The target is an elastic constant C11 of 132 GPa, within 10 GPa, and the candidates are 12 crystals of space group P4/mmm. Calculations with HSE06 in the unnamed plane-wave code are run for one of them at a time. For each candidate the mean nearest-neighbour distance is known from earlier calculations, and the values are as follows.

```
candidate  mean nearest-neighbour distance (Å)
In4CuPd                                   2.75
NbMoSi4                                   2.62
Sr6SiGeO2                                 2.73
NbZnAu6                                   2.82
GaRh5P                                    2.45
In2Co                                     2.65
SrYFe2O5                                  2.10
Ti2AlMo                                   2.72
Y3Zn2Cu                                   3.06
Ta2AlRu3                                  2.67
Ca6SiGeO2                                 2.55
Ba6SiGeO2                                 2.90
```

We are guided by earlier results for crystals of space group P4/mmm, in which those with a larger mean nearest-neighbour distance mostly show a lower elastic constant C11. First we calculate Ta2AlRu3 and obtain 367 GPa. Since the value is too high, we pick a candidate with a larger mean nearest-neighbour distance. That is Y3Zn2Cu, at 3.06 Å, which yields 97 GPa. If we draw a straight line through the last two results, the target falls at a mean nearest-neighbour distance of roughly 3.01 Å. The closest candidate left is Ba6SiGeO2, at 2.90 Å, which yields 82 GPa. The result for Ba6SiGeO2 moved away from the target, against the rule of thumb, so the mean nearest-neighbour distance is not all that counts. We continue with the search. We are below the target, so we move to a smaller mean nearest-neighbour distance and take NbZnAu6 (2.82 Å). The result is 135 GPa. So this is the crystal in question, and no further candidates need to be checked.